The candidates are 8 crystals that contain antimony. The goal is a volume per atom of 24.509 Å³, within 0.500 Å³. We calculate the volume per atom of one candidate after another, with rev-vdW-DF2 in VASP. Each candidate's mean atomic mass is known in advance. It is given below.

```
candidate      structure  mean atomic mass (u)
Sb4NCl              P3m1                    89
InGe2SbO5           P3m1                    51
MnPtSb          P4_2/mmc                   124
InB2SbN2            P3m1                    48
Bi3SbS6               Cm                    94
Si2Sb2TeS5            P1                    59
Sc3SbTe4Se2           Pm                    92
Bi3SbTe2Se2S2         Cm                   123
```

Among crystals that contain antimony, earlier results link mean atomic mass and volume per atom. A higher mean atomic mass mostly means a larger volume per atom. We pick candidates on that basis.

First candidate: Sc3SbTe4Se2. Result: 28.219 Å³.

That is too high. So a crystal with a lower mean atomic mass is next: Si2Sb2TeS5, with 59 u. It gives 24.933 Å³.

This crystal matches the target. The search ends.